The volume per atom of AlGaSbAs (R3m) as a function of biaxial strain in the (0001) plane, with a search for a target value

For AlGaSbAs (R3m), I want the biaxial strain in the (0001) plane that puts the volume per atom at 26.185 Å³, within 0.080 Å³. The runs use PBE in VASP 6.6.1. The available settings are -2, -1, 0, +1 and +2 %, and I have no runs between them.

My first run is at 0 % and yields 27.023 Å³.

The last result was too high. Since stretching a crystal usually gives it more volume, the target lies toward -2 %, and that run gave 26.210 Å³. That is close enough to the target of 26.185 Å³, and the search ends here.